Which of 9 crystals of space group Cm has a minimum direct gap of 1.001 eV, within 0.100 eV? The minimum direct gap is calculated for one candidate at a time, with PBEsol in Quantum ESPRESSO 7.5.

Earlier calculations give the volume per atom of each candidate. The table below lists them.

```
candidate  volume per atom (Å³)
Ge4SnTe5                  27.08
GaB2SbN2                  14.77
Al3GaP4                   20.36
Y2AlGaO6                  12.02
Al4SbAs3                  24.35
ScAlGaN3                  11.96
MgZn3O4                   11.82
Zn3CdSe4                  23.74
Y2AlIn3N6                 12.59
```

Earlier results for crystals of space group Cm show that those with a larger volume per atom mostly have a smaller minimum direct gap. This trend guided the choice of candidates. The search starts with Ge4SnTe5. The result is 0.209 eV. The result is below the target. So the next candidate has a smaller volume per atom: Zn3CdSe4, at 23.74 Å³. It gives 0.929 eV. This is the crystal that was looked for. No further crystals were checked.